# Locating a desired formation energy among crystals that contain vanadium

We sought, among 9 crystals that contain vanadium, one with a formation energy of −2.51 eV/atom, within 0.04 eV/atom. The formation energy was calculated for one candidate at a time, using PBE+D3(BJ) in VASP 6.6.1.

As a starting point, the following table gives the mean nearest-neighbour distance of each candidate from earlier calculations.

| candidate | mean nearest-neighbour distance (Å) |
|---|---|
| ScVTe10 (Amm2) | 2.83 |
| HfVSe4 (P2/m) | 2.55 |
| VMoS4 (P-6m2) | 2.37 |
| TaVO5 (P2_1/m) | 1.79 |
| VReTeSe3 (P3m1) | 2.53 |
| VSnSe4 (P3m1) | 2.61 |
| ScVSe2O2 (P-6m2) | 2.36 |
| VBiS4 (P-6m2) | 2.57 |
| VMoSe2S2 (P-6m2) | 2.44 |

For crystals that contain vanadium, earlier results indicate that the formation energy is mostly higher where the mean nearest-neighbour distance is larger. This served as a guide in the search.

The first candidate, VReTeSe3, gives a formation energy of −0.30 eV/atom. With the value above the target, we turned to ScVSe2O2, whose mean nearest-neighbour distance is smaller at 2.36 Å, giving −1.25 eV/atom. Next, TaVO5 was chosen for its smaller mean nearest-neighbour distance of 1.79 Å, since the previous value was too high. It yields −2.50 eV/atom. Since its value matches the target of −2.51 eV/atom within the tolerance, this crystal is the one that was looked for.